### Volume per atom of MgZn3O4 (P3m1) as a function of biaxial strain in the (0001) plane, and where it meets the target

The task was to find, by calculation with PBEsol in VASP 6.6.1, the biaxial strain in the (0001) plane at which MgZn3O4 (P3m1) has a volume per atom of 11.958 Å³ within 0.020 Å³. Keep in mind that we can run it at -2, -1, 0, +1 and +2 %, and at no other setting.

Starting at 0 %, the result was 11.861 Å³. The value so far is too low. Since stretching a crystal usually gives it more volume, the next setting belongs on the side that corrects this, so I tried +1 %, which gives 11.970 Å³. That meets the target within the tolerance, so there was no need to go further. In all, the search used two runs. An interpolation between the runs suggests that exactly 11.958 Å³ would be reached near +0.89 %.